### Finding the thickness of a film with (001) faces at which YC2 (I4/mmm) has a desired mean nearest-neighbour distance

This study addressed the thickness of a film with (001) faces required for a mean nearest-neighbour distance of 1.654 Å in YC2 (I4/mmm), within 0.001 Å. The mean nearest-neighbour distance was calculated with r2SCAN using GPAW 26.7.0. Only the settings 6.1, 9.2, 12.3 and 15.4 Å were available for the calculations.

We started at 6.1 Å and obtained 1.644 Å.

Since the opening run at an outermost setting fell short of the target, the search continued on the one remaining side, with 9.2 Å, which yielded 1.654 Å.

With this value within the tolerance, the search ended.